The band gap across crystals that contain zirconium: finding a match to a target

The task is to find, among 9 crystals that contain zirconium, a crystal whose band gap is 5.0 eV to within 0.1 eV. Candidates are computed one by one with r2SCAN+rVV10 in VASP. The geometries used here come from an earlier relaxation with r2SCAN. The mean atomic mass is already known for every candidate and is listed below.

```
candidate       structure  mean atomic mass (u)
Lu3ZrTe4            Pm-3m                140.82
LaZrNO2        I2_12_12_1                 55.23
ZrHfSi2O8              Cm                 37.82
ZrHf2SiO8            Cmmm                 50.36
Zr3Ge3N8              P-6                 43.12
La2ZrPbO6          P4/mmm                 67.22
Sr3ZrSn2O9           Cmmm                 49.03
ZrHfTi2Si2Ge2          Pm                 70.86
Zr7HfC3N5              Cm                 57.70
```

The choice is guided by what earlier results show for crystals that contain zirconium, namely that a higher mean atomic mass mostly comes with a smaller band gap.

For the first candidate, Lu3ZrTe4, the calculation gives 0.0 eV. Too low. The next candidate, Zr7HfC3N5, has a lower mean atomic mass (57.70 u) and gives 0.0 eV. The value is below the target, so we turn to a crystal with a lower mean atomic mass. For ZrHfSi2O8, at 37.82 u, the result is 5.0 eV. Since the result lies within the tolerance, this is the crystal sought and no further candidates need checking.